### Which of the crystals that contain nickel has the wanted Young's modulus?

The aim here is to find, among 13 crystals that contain nickel, one with a Young's modulus of 148.69 GPa to within 2.00 GPa. Each candidate is calculated in turn using MEAM in LAMMPS 22 Jul 2025.

Earlier calculations give the volume per atom of each candidate, as listed below.

| candidate | volume per atom (Å³) |
|---|---|
| FeCo4Ni3 (P-4m2) | 11.16 |
| FeCoNi6 (Fm-3m) | 11.12 |
| Fe7Co6Ni (P2/m) | 11.64 |
| MnFeNi6 (Pmm2) | 11.31 |
| Ni2Cu3 (C2/m) | 11.44 |
| NiPd5 (P-3m1) | 14.22 |
| Ni3Pd (C2/m) | 12.06 |
| Co2Ni3 (Immm) | 10.99 |
| MnFe5CoNi (P4/mmm) | 11.74 |
| Mn2FeCo2Ni7 (Pm) | 11.27 |
| MnFeCo2Ni4 (C2/m) | 11.26 |
| NiPd (C2/m) | 13.08 |
| MnFeNi2 (I-4m2) | 11.59 |

For crystals that contain nickel, a larger volume per atom has mostly gone along with a lower Young's modulus in earlier results. That trend guides which candidate to try.

First up is Ni2Cu3, which gives 175.45 GPa. With the result above the target, we try Ni3Pd, whose volume per atom of 12.06 Å³ is larger. Its result is 196.78 GPa. Contrary to expectation, Ni3Pd takes us further from the target. The volume per atom is evidently not the whole story, and the search continues. With the result above the target, we try NiPd5, whose volume per atom of 14.22 Å³ is larger. Its result is 148.04 GPa. This crystal fits the target of 148.69 GPa, which ends the search.